### Finding the pressure at which TiH2 (I4/mmm) reaches a target Debye temperature

At which pressure does the Debye temperature of TiH2 (I4/mmm) reach 440.70 K, within 7.00 K? We answer this with PET-OMAD-S calculations in UPET. Only a fixed set of settings can be used. These are 0, 3, 6, 9 and 12 GPa.

The first run, at 0 GPa, gives 378.01 K. The first run already sat at an end of the range and came out too low. So the search can only move in one direction. We try 6 GPa next. It gives 437.47 K. The value matches 440.70 K within the tolerance, and no further run is needed.